# Biaxial strain in the (010) plane as a handle on the volume per atom of Mg2Zn3O5 (Imm2)

For Mg2Zn3O5 (Imm2), the task is to tune the biaxial strain in the (010) plane until the volume per atom is 12.001 Å³ to within 0.030 Å³. The calculations were done with PBEsol in GPAW. We can only run at 0, +1.2, +2.4 and +3.6 %, which means the closest match among those is the best we can report.

Starting at 0 %, the result is 11.847 Å³. The value so far is too low. Since stretching a crystal usually gives it more volume, the next setting to try is +2.4 %, which gave 12.172 Å³.

Drawing a straight line through the last two results puts the target at roughly +1.1 %. The closest available setting, +1.2 %, gives 12.005 Å³. This one is inside the tolerance, which ends the search.